You vary the pressure for ZnBeGe2N4 (I-4) until its lattice parameter a comes to 4.324 Å within 0.002 Å. The calculations run in the unnamed plane-wave code with PBEsol. You can run the calculation only at 0, 1.5, 3 and 4.5 GPa.

You start at 0 GPa and obtain 4.346 Å. So far the result is too high. We know that pressure usually shortens the lattice parameters. This tells us which side to search, and the next run uses 3 GPa, which gives 4.323 Å. This lies within the tolerance, so the search stops. If you interpolate between the runs, you get about 2.87 GPa for exactly 4.324 Å.